Which of 10 crystals of space group Pmm2 has a minimum direct gap of 4.776 eV, within 0.200 eV? This is answered by calculating the minimum direct gap of one candidate at a time, with HSEsol in VASP 6.6.1. The calculations use structures that had first been relaxed with PBEsol. Each candidate's mean atomic mass was available from the start and is listed below.

```
candidate   mean atomic mass (u)
AlInSbP                     73.6
BaSrTiSnO6                  48.8
InCuSeS                     72.3
ZnCdTeSe                    96.1
Mg2ZrSiO6                   26.4
YAgSO                       61.2
Ba2HfTiO6                   59.7
BaSrTi2O6                   41.7
HfTi2Pb3O9                  69.3
Sr2TiSnO6                   43.8
```

Among crystals of space group Pmm2, earlier results suggest that the minimum direct gap mostly falls as the mean atomic mass rises. The search uses this to choose the next candidate.

Ba2HfTiO6 is calculated first, with a result of 4.157 eV. That is below the target. The next candidate therefore has a lower mean atomic mass: BaSrTiSnO6, at 48.8 u, which gives 4.735 eV. With this result the search is complete. It took two runs in total.